### A screen of crystals of space group R-3c by effective electron mass

Among 8 crystals of space group R-3c, one was sought with an effective electron mass of 0.23 mₑ, within 0.03 mₑ. The PBE calculations, run in SIESTA, took one candidate at a time. All crystal structures had been relaxed beforehand using PBEsol.

Earlier calculations had already given the band gap of each candidate, as listed below.

```
candidate  band gap (eV)
Ga2O3                2.7
Al2O3                6.1
Al2S3                2.5
Ga2S3                0.5
Sc2O3                4.2
GaBO3                4.1
In2S3                0.5
AlBO3                5.9
```

Earlier results for crystals of space group R-3c showed that those with a larger band gap mostly had a larger effective electron mass, and this guided the choice.

The search began with AlBO3, which gave 0.91 mₑ.

Since the value was above the target, Ga2O3 was tried next, with a smaller band gap of 2.7 eV. The result was 0.22 mₑ.

The match was close enough to 0.23 mₑ, and the search among the crystals ended with this one.